**Finding the pressure at which AlB3N4 (Imm2) reaches a target lattice parameter a**

At which pressure does the lattice parameter a of AlB3N4 (Imm2) reach 2.647 Å, within 0.001 Å? Runs with revPBE+D3 in SIESTA 5.4.2 answer this. The choice is limited to 0, 1.5, 3 and 4.5 GPa, since calculations are possible at these settings and at no others.

The first run, at 0 GPa, gives 2.652 Å.

It is known that pressure usually shortens the lattice parameters. Because the current value is too high, the next run used 1.5 GPa and obtained 2.647 Å.

That result is within the tolerance, and the search stops after two runs.